### Matching a required minimum direct gap within a set of crystals that contain silicon

Calculations with mBJ in VASP were run on one candidate at a time to find which of 12 crystals that contain silicon had a minimum direct gap of 6.4 eV, within 0.2 eV. All structures used here had been relaxed beforehand with r2SCAN.

Each candidate is listed below with its mean atomic mass, which was known before the search.

<table>
<tr><th>candidate</th><th>mean atomic mass (u)</th></tr>
<tr><td>HfTi2SiO8 (Pmmm)</td><td>35.86</td></tr>
<tr><td>Al2Ga2SiO8 (Cm)</td><td>26.88</td></tr>
<tr><td>Si7PbC8 (F-43m)</td><td>31.24</td></tr>
<tr><td>Ca3SiSe (Imma)</td><td>45.46</td></tr>
<tr><td>Sr2SiO4 (I4/mmm)</td><td>38.19</td></tr>
<tr><td>Y2SiGeO7 (Cm)</td><td>35.50</td></tr>
<tr><td>Si5Ge2PbC4 (R3)</td><td>45.08</td></tr>
<tr><td>Si2CO6 (C2)</td><td>18.24</td></tr>
<tr><td>LuAlSi2O7 (C2/c)</td><td>33.65</td></tr>
<tr><td>SiGe2Sn (Cm)</td><td>73.01</td></tr>
<tr><td>ZrSiGe2O6 (Pmm2)</td><td>36.06</td></tr>
<tr><td>SiGe2Sn3N8 (Pm)</td><td>45.82</td></tr>
</table>

Among crystals that contain silicon, a higher mean atomic mass had mostly gone with a smaller minimum direct gap in earlier results, and the choice was guided by this. The first candidate was Y2SiGeO7, with a minimum direct gap of 6.8 eV. Being too high, the value called for a crystal with a higher mean atomic mass. Sr2SiO4, at 38.19 u, was chosen and gave 6.4 eV. This crystal was accepted as the one sought, which ended the search.